This section describes a search among 14 films with (100) faces for an electron affinity of 0.8 eV, with a tolerance of 0.1 eV. Calculations are performed with r2SCAN in the unnamed plane-wave code, one candidate at a time. These calculations were performed on structures that had already been relaxed at the PBEsol level. Values of band gap from earlier calculations are given for each candidate in the following table.

```
candidate	crystal structure	film	band gap (eV)
TiVO4(100)	P-42_1m	9.1 Å	0.32
Cs3Rb3IBr2Cl3(100)	Cmm2	8.7 Å	4.44
HfPtGe2(100)	Pmn2_1	3.8 Å	0.17
Zn5Te2S3(100)	C2	13.4 Å	1.63
TiCrO4(100)	Pmn2_1	4.4 Å	0.34
PdRuGe2(100)	P2_1	4.8 Å	0.17
Si5Ge4C(100)	Imm2	3.7 Å	0.84
HfSiO4(100)	Pmn2_1	8.9 Å	3.75
PtSnTe4(100)	C2/m	5.5 Å	0.23
AlGa2InO6(100)	–	13 Å, Al at the surface	2.65
TiWO4(100)	Imm2	4.0 Å	0.73
PaSbP(100)	–	9 Å, P at the surface	0.20
HfTiO4(100)	C2/m	18.1 Å	3.84
ZnBeGeSnP4(100)	I-4	13.5 Å	0.22
```

For films with (100) faces, it is known from earlier results that a larger band gap is mostly accompanied by a smaller electron affinity. This trend is used to select the next candidate.

For PtSnTe4(100), the first candidate, the calculated electron affinity is 4.9 eV.

This result is above the target, so a crystal with a larger band gap is taken next: Cs3Rb3IBr2Cl3(100), whose band gap is 4.44 eV. It gives 0.8 eV.

The target is thereby met within the tolerance, and this crystal is taken as the one looked for.